Search over pressure for a target Fermi velocity of MoC (WC type)

For MoC (WC type), the question is which pressure gives a Fermi velocity of 5.780 ×10⁵ m/s within 0.020 ×10⁵ m/s. Each run is a PBEsol calculation in the unnamed plane-wave code. The entries for this crystal cover 0, 5, 10, 15 and 20 GPa and no other settings.

The search begins at 0 GPa with a result of 5.706 ×10⁵ m/s. A value below the target at the end of the range leaves only one direction open. The run with 5 GPa comes next and gives 5.789 ×10⁵ m/s. This value is close enough to 5.780 ×10⁵ m/s, so no further runs are needed. Total: two runs. By interpolation between runs, 5.780 ×10⁵ m/s corresponds to roughly 4.46 GPa.